Using HSE06@PBE in GPAW 26.7.0, we went through 9 films with (110) faces one candidate at a time, looking for one with an electron affinity of 1.450 eV, within 0.200 eV. Before the calculations reported here, each structure was relaxed with PBEsol.

Each candidate's band gap is already available from earlier calculations, and we list these values here.

<table>
<tr><th>candidate</th><th>crystal structure</th><th>film</th><th>band gap (eV)</th></tr>
<tr><td>SnO2(110)</td><td>rutile</td><td>13.5 Å</td><td>2.30</td></tr>
<tr><td>Na2HF(110)</td><td>P4/mmm</td><td>9.4 Å</td><td>4.52</td></tr>
<tr><td>ZnO(110)</td><td>zinc blende</td><td>6.5 Å</td><td>3.02</td></tr>
<tr><td>SnC(110)</td><td>zinc blende</td><td>10.7 Å, H-capped</td><td>2.48</td></tr>
<tr><td>GaAlN2(110)</td><td>P4/mmm</td><td>10.4 Å</td><td>1.84</td></tr>
<tr><td>Hf3Sn3S10O2(110)</td><td>–</td><td>8 Å, O at the surface</td><td>1.67</td></tr>
<tr><td>NaSi2N3(110)</td><td>Cmc2_1</td><td>14.3 Å</td><td>4.33</td></tr>
<tr><td>Mg2BeSi3N6(110)</td><td>–</td><td>10 Å, Be at the surface</td><td>4.19</td></tr>
<tr><td>MgSiP2(110)</td><td>I-42d</td><td>16.2 Å</td><td>1.91</td></tr>
</table>

Earlier work on films with (110) faces shows that their band gap and electron affinity mostly move in opposite directions: a larger band gap tends to mean a smaller electron affinity. This informs our choice. The first candidate is Hf3Sn3S10O2(110), with an electron affinity of 4.837 eV. Since the value is too high, the next candidate should have a larger band gap. We chose Mg2BeSi3N6(110), with 4.19 eV, and found 3.045 eV. To bring the result down, we pick a crystal with a larger band gap, namely Na2HF(110) (4.52 eV), and obtain 0.686 eV. A linear estimate from the two latest results points to a band gap around 4.41 eV, and NaSi2N3(110) (4.33 eV) is the nearest candidate still left. It gives 1.016 eV. None of the candidates left untried has a band gap between 4.19 eV and 4.33 eV, which is where the results and the search rule place the crystal we want. We therefore close the search without a match. Of all the crystals computed, NaSi2N3(110) came nearest, at 1.016 eV.